# A search of crystals of three elements by effective hole mass

Among 16 crystals of three elements, I searched for one with an effective hole mass of 1.7 mₑ, within 0.1 mₑ. The calculations used r2SCAN+rVV10 in VASP, one candidate per run. I looked up the band gap for each candidate in earlier calculations. The table below lists them.

| candidate | structure | band gap (eV) |
|---|---|---|
| Al3SbAs2 | P3m1 | 1.0 |
| Hf3SnO8 | Pm-3m | 1.1 |
| SrMgTe2 | P4/mmm | 0.5 |
| SiPS3 | Pc | 1.9 |
| Cd2TeS | P-4m2 | 0.9 |
| HfSnO3 | R-3 | 2.4 |
| GeSnS4 | P-3m1 | 1.0 |
| MoH3F3 | R3m | 2.9 |
| Sb4Te3S3 | Cm | 0.8 |
| AlBN2 | Pmm2 | 3.2 |
| YAlO3 | P3m1 | 3.6 |
| Ga3InS4 | P3m1 | 1.7 |
| LiYSe2 | R-3m | 1.9 |
| AlSbP2 | Cm | 0.6 |
| ZrNCl | R-3m | 2.0 |
| SnPbBr4 | R-3m | 2.3 |

Among crystals of three elements, a larger band gap mostly goes with a larger effective hole mass. That is what earlier results show. It guided my choice here.

MoH3F3 came first. Its effective hole mass is 1.5 mₑ. That is too low. So the next candidate has a larger band gap: AlBN2, at 3.2 eV. It gives 1.7 mₑ. So this is the crystal that meets 1.7 mₑ.